Sought is a crystal among 10 point defects in crystals that contain cadmium whose change in volume per atom lies within 0.2 % of -2.8 %. Calculations use HSE06 in VASP, one candidate after another. Earlier calculations give the following values of distance to the site's neighbours for the candidates.

| candidate | crystal structure | defect | mean distance to neighbours (Å) |
|---|---|---|---|
| AlCdAsSe | R3m | Hg-doped, cell of 28 atoms | 2.66 |
| ZnCdSn2As4 | I-4 | In-doped, cell of 40 atoms | 2.65 |
| CdCuAgSiTe4 | I-4 | Au-doped, cell of 40 atoms | 2.75 |
| CdSiP2 | I-42d | 25% Zn | 2.44 |
| CdSe | wurtzite | 5.56% Be | 2.30 |
| Cd4Te3S | Pmm2 | Cl-doped, cell of 32 atoms | 2.89 |
| CdAs2 | I4_122 | 6.25% Bi | 2.83 |
| CdS | zinc blende | 6.25% I | 3.00 |
| CdTe | wurtzite | Sn-doped, cell of 36 atoms | 3.06 |
| CdGeAs2 | I-42d | Al-doped, cell of 40 atoms | 2.45 |

For point defects in crystals that contain cadmium, earlier results suggest that a larger distance to the site's neighbours mostly comes with a larger change in volume per atom. The candidates are picked with this in mind. Candidate one, Al-doped CdGeAs2, has a change in volume per atom of -0.1 %. The result lies above the target, so CdSe with 5.56% Be, whose distance to the site's neighbours is smaller at 2.30 Å, is tried. It gives -2.8 %. Match found. The search is complete after two runs.